## Choosing biaxial strain in the (11-20) plane to set the density of ZnGeO3 (R-3)

Using PBEsol in VASP 6.6.1, I look for the biaxial strain in the (11-20) plane at which ZnGeO3 (R-3) reaches a density of 5.966 g/cm³, within 0.020 g/cm³. I can run calculations only at the following settings: -1.5, 0, +1.5 and +3 %.

At 0 %, the result is 6.215 g/cm³.

My current result is too high, and stretching a crystal usually lowers its density. I therefore chose +3 % and obtained 5.972 g/cm³. That is within the tolerance, so the search ends here.